## Debye temperature across crystals of space group R-3: a search for a target value

Which of 10 crystals of space group R-3 has a Debye temperature of 167 K, within 10 K? We calculate the Debye temperature candidate by candidate with SevenNet-0 in SevenNet. Earlier calculations give the volume per atom for every candidate, as the following table shows.

```
candidate  volume per atom (Å³)
La2AlRuO6                 12.02
Li2NbVO6                  10.30
MnSiO3                     9.88
La2ZrPbO6                 16.81
CdPbO3                    14.73
TaSn2BiO6                 15.30
Ta3RuO8                   10.85
CaAl2SnO6                 12.72
SnPb6Te7                  35.06
Li2TaNbO6                 11.00
```

Among crystals of space group R-3, a larger volume per atom has mostly gone together with a lower Debye temperature in earlier results, and the search makes use of this.

Candidate one is CaAl2SnO6, which yields 544 K. To lower the result, we pick La2ZrPbO6, whose volume per atom is larger at 16.81 Å³. The calculation gives 318 K. Too high. Next comes SnPb6Te7, with a larger volume per atom of 35.06 Å³. We obtain 170 K. That is within the tolerance, so the search has found its crystal.